Picking a crystal with a given volume per atom from crystals of space group Cmce

We are looking for a crystal among 8 crystals of space group Cmce with a volume per atom of 18.3 Å³, give or take 0.2 Å³. Each candidate is calculated in turn with PBE in VASP.

The table below gives the mean atomic mass of each candidate, which is known beforehand.

| candidate | mean atomic mass (u) |
|---|---|
| HgH | 101 |
| C | 12 |
| Ru | 101 |
| Ta | 181 |
| PbO2 | 80 |
| Mo | 96 |
| Sn | 119 |
| O | 16 |

Earlier results for crystals of space group Cmce show that those with a higher mean atomic mass mostly have a larger volume per atom. We use that to pick the next candidate. Our first calculation is for C. The result is 6.0 Å³. Since that falls short, we go for a higher mean atomic mass. Sn, with a mean atomic mass of 119 u, gives 29.9 Å³. A straight line through the last two results puts the target at a mean atomic mass of about 67 u. Of the candidates left, PbO2 comes nearest (80 u), and it gives 13.3 Å³. From the last two results, a straight line suggests a mean atomic mass of about 92 u. Among the remaining crystals, Mo with 96 u is closest. It gives 18.4 Å³. This crystal meets the target of 18.3 Å³ within the tolerance, and the search ends.